Calculations with PBEsol in VASP were used to find the biaxial strain in the (001) plane at which the mean nearest-neighbour distance of PdPtIr2Si4 (Pm) is 2.3953 Å, within 0.0007 Å. The setting can only take the values -3.6, -2.4, -1.2 and 0 %.

At 0 % the result is 2.3996 Å. The last value is too high, and stretching a crystal usually moves its atoms apart. The next setting is therefore −1.2 %, with a result of 2.3948 Å. That is close enough to 2.3953 Å to be within the tolerance, so no further runs are needed. If exactly 2.3953 Å is wanted, interpolating the runs gives roughly −1.07 %.